This page records a search for the shear strain between [1-100] and [11-20] that brings the mean nearest-neighbour distance of SiC (P6_3mc) to 1.8834 Å (tolerance 0.0007 Å), using PBEsol as implemented in SIESTA. Results can be obtained at 0, +1.5, +3 and +4.5 %, but not at intermediate or further settings.

The value obtained at 0 %, the starting point, is 1.8927 Å. With the first run at the outermost setting and its value too high, only settings on the opposite side are left to consider. The next run, at +3 %, gives 1.8837 Å. This agrees with the target of 1.8834 Å within the tolerance, and the search ends after two runs.